Finding the biaxial strain in the (001) plane that gives Ba2Bi2O5 (P2_1/c) a desired effective electron mass

At which biaxial strain in the (001) plane does the effective electron mass of Ba2Bi2O5 (P2_1/c) come to 0.559 mₑ, within 0.004 mₑ? We settle this by calculations with BLYP in SIESTA. The crystal structures had been relaxed beforehand with r2SCAN. Calculations are available only at the following settings: -2.4, -1.2, 0, +1.2 and +2.4 %.

Starting at 0 %, the result is 0.580 mₑ.

This is too high, and from one run alone we cannot tell which way to go. A second run at +2.4 % gives 0.549 mₑ.

The last two runs, joined by a straight line, suggest about +1.6 %. We therefore try +1.2 %, the nearest available setting, which gives 0.561 mₑ.

The result lies within the tolerance of the target value, so no further runs are needed.